Which of 12 crystals that contain hafnium has a formation energy of -0.57 eV/atom, within 0.10 eV/atom? The formation energy is calculated with PBEsol in GPAW, one candidate at a time.

The table below lists the mean nearest-neighbour distance of each candidate, taken from earlier calculations.

| candidate | mean nearest-neighbour distance (Å) |
|---|---|
| HfTi2PbO6 (P4/mmm) | 2.0733 |
| ZrHf3Pb8 (Cm) | 3.0656 |
| Hf3C2 (P6_3/mmc) | 2.2329 |
| HfTi2SiO8 (C2/m) | 1.8701 |
| HfSi5SnC5 (P3m1) | 1.9686 |
| HfV3O8 (Pmmm) | 1.9358 |
| Hf2Si2Ge3C (Amm2) | 2.2011 |
| Lu2HfB6 (R-3m) | 2.0648 |
| HfTi3Si4 (Pmmm) | 2.6225 |
| HfSiO4 (P6_3mc) | 1.6849 |
| Zr3HfN4 (P-6m2) | 2.2653 |
| ZrHfSn2O6 (Pmm2) | 2.0938 |

Within crystals that contain hafnium, the formation energy has mostly been higher where the mean nearest-neighbour distance is larger, according to earlier results. This rule, limited to crystals that contain hafnium, steers the choice of candidates.

First calculated is Zr3HfN4, and the result is -1.91 eV/atom. The value is too low. A larger mean nearest-neighbour distance should help, so HfTi3Si4 (2.6225 Å) is next. Its result is -0.57 eV/atom. The search ends with this crystal, after two runs.